# Biaxial strain in the (110) plane as a handle on the in-plane stress of Sr2ZrSnO6 (I4/m)

So, for Sr2ZrSnO6 (I4/m), we're looking for the biaxial strain in the (110) plane where the in-plane stress comes out at 4.781 GPa, within 0.600 GPa. Each run is a PET-OMat-S calculation in UPET 0.3.1. Before guessing, remember that the setting can only be -2, -1, +1 and +2 %, because those are the runs we are able to do.

We start at +1 % and get 3.001 GPa. With the value too low, and given that more stretching needs more tensile stress, the next setting to try is +2 %. It gives 5.780 GPa. Neither +1 % nor +2 % gets within the tolerance, even though 4.781 GPa lies between their results and they are neighbouring settings. So no setting fits. +2 % is the nearer one at 5.780 GPa, and a straight-line estimate gives about +1.6 %.